The aim is to find the biaxial strain in the (001) plane that brings the mean nearest-neighbour distance of AlPtW6 (Pm-3) to 2.5674 Å within 0.0006 Å, using PBE calculations performed in VASP. The available runs are restricted to the settings 0, +0.5, +1 and +1.5 %.

Starting at 0 %, the calculation returns 2.5593 Å.

The last value was too low. Because stretching a crystal usually moves its atoms apart, the search continued at +1 %, where the value is 2.5675 Å.

With this result the target of 2.5674 Å is met within the tolerance, and the search ends.

From interpolation between the runs, exactly 2.5674 Å corresponds to a setting of about +0.988 %.